### Target effective electron mass within crystals that contain caesium

The target is an effective electron mass of 0.593 mₑ, within 0.020 mₑ. The candidates are 11 crystals that contain caesium. One candidate at a time is calculated with r2SCAN in GPAW 26.7.0.

Each candidate has a band gap from earlier calculations. These values are collected in the table.

```
candidate     structure  band gap (eV)
Cs2Te3           Cmc2_1          0.773
CsRbSe           P4/nmm          2.179
Cs3KAu4           Im-3m          0.548
CsKPbH6O6            R3          2.835
CsPbI2Br         P4/mmm          1.687
CsKGe2I6            R3m          1.168
Cs3TlSn2Cl12      P-4m2          3.141
CsLi3S2           P-3m1          3.082
CsKSn2P2           P3m1          0.989
CsI           rock salt          4.472
Cs2LiInCl6         R-3m          3.968
```

The choice of candidate follows a rule for crystals that contain caesium. In earlier results, a larger band gap mostly came with a larger effective electron mass.

The search starts with Cs2LiInCl6. The result is 0.826 mₑ. This is above the target. The next candidate should have a smaller band gap. The choice is CsRbSe (2.179 eV), which gives 0.342 mₑ. The linear estimate from the last two results is a band gap of roughly 3.107 eV. CsLi3S2, with 3.082 eV, is the closest of those left, and its result is 0.443 mₑ. The value is too low. The search moves to a larger band gap. For Cs3TlSn2Cl12, with 3.141 eV, the result is 0.584 mₑ. With this result the search is complete after four runs. This crystal is the answer.